To find which of 10 crystals of space group I-4m2 has a band gap of 0.419 eV within 0.100 eV, I calculated the candidates one by one with AM05 in Quantum ESPRESSO 7.5. Before these calculations, I relaxed all structures with PBEsol. Each candidate's mean atomic mass is known in advance, as shown in the table below.

```
candidate  mean atomic mass (u)
MgZn2Se3                   65.3
MgZn2Te3                   89.6
Mg3Se2S                    43.8
Ag3Pd3Sb2                 110.8
Cu2AgIr                   106.8
Cu2AgRu                    84.0
Zn2CdSeS2                  64.4
MgZn2S3                    41.9
Zn2HgTe3                  119.0
MgZn2O3                    33.8
```

I picked the next candidate using a trend seen in earlier results for crystals of space group I-4m2, where those with a higher mean atomic mass mostly have a smaller band gap. For the first candidate, MgZn2Te3, the calculation gives 1.536 eV. The value is above the target. Moving to a higher mean atomic mass, I calculated Zn2HgTe3, whose mean atomic mass is 119.0 u, and found 0.454 eV. With this result, the crystal meets the target value 0.419 eV, and no further candidates were needed.